Which of 8 crystals of three elements comes to a minimum direct gap of 1.64 eV, within 0.04 eV, was determined through successive AM05 calculations in VASP 6.6.1, one candidate per run.

For each candidate, the volume per atom had already been calculated. These values are as follows.

```
candidate	volume per atom (Å³)
Cd5Se2S3 (I-4m2)	26.4
ZrHf3S8 (P-42m)	19.7
Zr3TiO8 (Pm-3m)	10.4
Sc2AlN3 (P3m1)	13.0
CaGeN2 (R-3m)	17.6
Al2CO (P-6m2)	10.5
MgZnSe2 (P3m1)	24.5
V2MoO8 (Cmm2)	13.1
```

Among crystals of three elements, a larger volume per atom has in earlier results mostly gone with a smaller minimum direct gap, which served as a guide in choosing the next candidate.

The initial candidate, Al2CO, has a calculated minimum direct gap of 1.88 eV. Since the value exceeds the target, the next candidate is Sc2AlN3, whose volume per atom is larger at 13.0 Å³. Its result is 2.84 eV. For Sc2AlN3, the value went in the opposite direction to that expected, so the volume per atom alone does not determine the outcome. As the value is above the target, MgZnSe2 is chosen next for its larger volume per atom of 24.5 Å³, and it gives 1.64 eV. This crystal is therefore the one that was sought, and the search ended there.